Searching among crystals that contain arsenic for a crystal with a chosen minimum direct gap

Calculations at the LDA level in CP2K are used here to find, one by one, which of 11 crystals that contain arsenic has a minimum direct gap of 0.60 eV, within 0.06 eV. Listed here is volume per atom for the candidates, as found in earlier calculations.

```
candidate             volume per atom (Å³)
AlGa2SbAs2 (Imm2)                   24.121
MgPbAsP (I2_12_12_1)                26.510
Al2GaAs2P (Imm2)                    21.451
As2Te2S (R-3m)                      24.477
AlB3As4 (P-43m)                     15.440
B3SbAs2 (I-4m2)                     14.594
Al5Ga3As8 (P3m1)                    22.274
AlGa5As6 (P31m)                     22.218
As3N5 (Imm2)                        10.974
Ga6AsP5 (C222)                      20.104
GaInAsP (R3m)                       23.555
```

For crystals that contain arsenic, earlier results indicate that minimum direct gap mostly falls where volume per atom is larger. The search uses this to pick candidates. Starting with AlB3As4, the calculation gives 0.95 eV. Too high. Next is Ga6AsP5, whose volume per atom of 20.104 Å³ is larger, with a result of 1.38 eV. Against the rule of thumb, Ga6AsP5 lands further from the target, which shows that volume per atom alone does not decide. The search continues. Since the result is too high, MgPbAsP is chosen next for its larger volume per atom of 26.510 Å³, and it gives 0.32 eV. Next, As2Te2S is chosen, since its volume per atom of 24.477 Å³ lies nearest to the 24.818 Å³ given by a straight line through the last two results. It gives 0.59 eV. Here the result is within the tolerance around the target 0.60 eV, so this is the crystal sought.